Searching among films that contain boron for a set value of surface energy

We look for a crystal among 12 films that contain boron whose surface energy is 2.3 J/m², to within 0.1 J/m². Each candidate is calculated in turn, using PBEsol in GPAW 26.7.0.

Earlier calculations give the mean nearest-neighbour distance for every candidate. The following table lists them.

```
candidate         crystal structure   film  mean nearest-neighbour distance (Å)
BeAlB(110)             half-Heusler  5.2 Å                               2.0968
YB12(001)                     Fm-3m  3.7 Å                               1.7383
InBAsP(11-20)                  P3m1  5.6 Å                               2.1032
NiB(001)                       Cmcm  7.4 Å                               1.9264
TaB2(11-20)                  P6/mmm  6.2 Å                               1.9742
AlB3As2P2(010)                   Cm  3.4 Å                               1.9571
AlB2Sb2As(11-20)               P3m1  5.7 Å                               2.2048
MoB4(110)                      Immm  7.6 Å                               1.8229
YB2(11-20)                   P6/mmm  8.2 Å                               2.0345
FeB(001)                       Pnma  5.9 Å                               1.8939
VGe2B(11-20)                   P3m1  7.2 Å                               2.1099
InB2P3(100)                    Imm2  5.1 Å                               2.0436
```

Among films that contain boron, a larger mean nearest-neighbour distance mostly goes with a lower surface energy. The search uses this rule to choose the next candidate.

Candidate one is AlB3As2P2(010). Its calculated surface energy is 0.8 J/m². The target is higher than this result. A candidate with a smaller mean nearest-neighbour distance is therefore chosen. MoB4(110), at 1.8229 Å, gives 2.3 J/m². The tolerance is met by this crystal. The search took two runs in total.